We have 10 crystals that contain aluminium and want one whose longitudinal speed of sound is 4.44 km/s, give or take 0.10 km/s. The longitudinal speed of sound is calculated with PET-OMat-S+D3(BJ) in UPET 0.3.1, one candidate at a time. The table gives the known mean atomic mass of each candidate.

| candidate | mean atomic mass (u) |
|---|---|
| Al2Ga5InAs8 (Cm) | 69.8 |
| AlInSbAs (Pm) | 84.6 |
| AlInSe3 (R3c) | 75.7 |
| Al4GaInSb2As4 (Cm) | 69.6 |
| Al4B3P7 (Cm) | 25.5 |
| Sc2Al2GaInN6 (Cm) | 34.4 |
| Al3Ga2InSb6 (C2) | 88.8 |
| InAlN2 (P3m1) | 42.5 |
| AlGa2In2P5 (R3m) | 55.1 |
| Nb3Al3N8 (Pm) | 33.7 |

We lean on earlier results for crystals that contain aluminium, in which a higher mean atomic mass mostly goes together with a lower longitudinal speed of sound.

The first candidate is Al3Ga2InSb6, and it gives 4.18 km/s.

The result is below the target, so the next pick has a lower mean atomic mass. That is AlInSbAs, with 84.6 u, and it gives 4.22 km/s.

Drawing a straight line through the two latest results, the target should sit at a mean atomic mass of roughly 61.5 u. Among those left, AlGa2In2P5 is nearest at 55.1 u. Its result is 5.55 km/s.

A straight line through the last two results puts the target at a mean atomic mass of about 79.7 u. Of the candidates left, AlInSe3 comes closest, with 75.7 u, and it gives 4.38 km/s.

The target of 4.44 km/s is met by AlInSe3, at 4.38 km/s, and we stop there after four runs.